The target is a volume per atom of 13.60 Å³ ± 0.02 Å³ for Si3GeSnC3 (Pmm2). The strain along [100] under uniaxial stress is varied and each setting is evaluated with PBE in VASP 6.6.1. Calculations are available only at the following settings: -3, -1.5, 0, +1.5 and +3 %.

Starting at +3 %, the calculation returns 14.04 Å³. The result so far is too high. Given that stretching a crystal usually gives it more volume, +1.5 % is chosen next and yields 13.92 Å³. The linear estimate is -2.5 %. The nearest setting, -3 %, is calculated next and gives 13.61 Å³. This lies within the tolerance, and the search ends.